The task is to find which of 10 crystals with the fluorite structure has an elastic constant C11 of 76.27 GPa, within 7.00 GPa. The elastic constant C11 is calculated with r2SCAN in the unnamed code, one candidate at a time. Previous calculations provide the volume per atom for all candidates. They are shown in the table that follows.

| candidate | volume per atom (Å³) |
|---|---|
| IrSn2 | 21.524 |
| CdF2 | 13.038 |
| ZrO2 | 10.985 |
| ZrS2 | 20.407 |
| ZnIn2 | 23.321 |
| NiGe2 | 15.271 |
| LuH2 | 10.372 |
| AgSn2 | 25.433 |
| GaSn2 | 26.639 |
| ScH2 | 9.005 |

For crystals with the fluorite structure, previous results indicate that the volume per atom and the elastic constant C11 tend to move in opposite directions, those with a larger volume per atom mostly having a lower elastic constant C11. We use this to pick candidates.

For LuH2, the first candidate, the calculation gives an elastic constant C11 of 165.69 GPa.

The result lies above the target. We therefore turn to a crystal with a larger volume per atom, namely NiGe2 (15.271 Å³), and obtain 166.12 GPa.

With NiGe2 the value moved the wrong way. The volume per atom guides the search, but it does not decide everything, and we carry on. Since the value is too high, the next candidate is ZrS2, with a larger volume per atom of 20.407 Å³. Its result is 237.65 GPa.

Against expectation, ZrS2 ends up further from the target. The volume per atom is a guide, not a law, and the search continues. To bring the value down, we move to a larger volume per atom and take GaSn2, at 26.639 Å³. The calculation gives 54.00 GPa.

A straight line through the last two points meets the target at a volume per atom of about 25.883 Å³. The nearest candidate left, AgSn2 with 25.433 Å³, gives 78.08 GPa.

Its result lies within the tolerance of the target, so this is the crystal sought, found after five runs.